### Screening crystals that contain indium for a chosen band gap

To find the crystal among 13 crystals that contain indium whose band gap is 2.207 eV, within 0.090 eV, the candidates were calculated one by one with VASP at the LAK level. For the structures, I used geometries that had been relaxed earlier with PBE. Since the mean atomic mass is already available for every candidate, it is given in the following table.

```
candidate      structure  mean atomic mass (u)
Sc2GaInN4         I4/mmm                 41.31
InAgSeS       I2_12_12_1                 83.43
Ga2InN3             Imm2                 49.38
In5Bi3               R3m                150.13
AlGaIn2As2N2        Pmm2                 63.03
Ga3InN4            P-6m2                 47.50
Al3GaIn2N6          P31m                 38.70
TiInN2              C2/m                 47.68
In3Sb2N            I-4m2                100.33
AlIn3As3P             Pm                 78.40
Ga2InBAs4           P3m1                 70.60
In4SbP3             P3m1                 84.25
LuIn3O6               Cm                 61.54
```

For crystals that contain indium, earlier results indicate that a higher mean atomic mass usually goes together with a smaller band gap. This helped in deciding which candidate to try. Starting with In4SbP3, the band gap comes out as 0.000 eV. As this is too low, a crystal with a lower mean atomic mass was needed, so Al3GaIn2N6 (mean atomic mass of 38.70 u) came next and gave 2.183 eV. Finally, Al3GaIn2N6 gives 2.183 eV, meeting the target of 2.207 eV after two runs.